For TiAg (P4/nmm), the strain along [100] under uniaxial stress is sought at which the Fermi velocity equals 3.81 ×10⁵ m/s within 0.03 ×10⁵ m/s. The search uses PBEsol as implemented in Elk. The available runs are restricted to -1.5, -0.75, 0, +0.75 and +1.5 %.

Starting at -1.5 % yields 3.61 ×10⁵ m/s.

The first run was made at one end of the range of settings, and its value came out too low. Only settings on one side of it therefore remain, so -0.75 % was run next, giving 3.81 ×10⁵ m/s. With this the target of 3.81 ×10⁵ m/s is met to within tolerance, and no further runs are needed.